### Search over thickness of a film with (100) faces for a target band gap of YSc2InN4 (I4/mmm)

For YSc2InN4 (I4/mmm), the thickness of a film with (100) faces is varied until the band gap comes to 1.069 eV, within 0.020 eV. The calculations use RPBE in SIESTA. All calculations start from structures previously relaxed with PBEsol. The available settings are 4.6, 7, 9.3 and 11.6 Å, and runs at any other setting are not possible.

A first calculation at 11.6 Å yields 0.969 eV. Because the first run sat at the edge of the range and its value was too low, the search can only move in one direction. 7 Å is next and yields 1.066 eV. This matches the target within tolerance. Two runs in total.